Problem: find the thickness of a film with (10-10) faces at which the ionisation energy of LiBr (wurtzite) reaches 7.154 eV within 0.007 eV. The ionisation energy is calculated with PBEsol in VASP 6.6.1. Calculations are available only at the following settings: 3.6, 7.2, 10.7 and 14.3 Å.

A first calculation at 3.6 Å returns 7.224 eV.

An extreme setting was used first and gave a value above the target. The search is thus confined to the settings on the opposite side, of which 7.2 Å is taken next. It yields 7.157 eV.

The tolerance is met, and no further runs are needed. The search took two runs.